Using LAK in VASP, I calculated the density for one candidate at a time, to find which of 9 crystals of space group R-3m reaches 6.4 g/cm³ within 0.1 g/cm³.

For all candidates the mean atomic mass was already available, as follows:

| candidate | mean atomic mass (u) |
|---|---|
| Ca2N | 31.39 |
| GaP | 50.35 |
| MgCd3 | 90.38 |
| Zr5C2N3 | 52.22 |
| BaCdC2O6 | 36.98 |
| Nb2SiC | 56.48 |
| Zr5Al2C3 | 54.61 |
| Hf2SiC | 99.27 |
| Sc2AsTe | 73.11 |

To choose the next candidate, I relied on earlier results for crystals of space group R-3m: those with a higher mean atomic mass mostly show a higher density. The first candidate was Zr5Al2C3, for which the density came out as 5.4 g/cm³. To bring the value up, the next crystal needed a higher mean atomic mass. I took Nb2SiC, with 56.48 u, and the result was 6.4 g/cm³. This is the crystal sought. The search took two runs in total.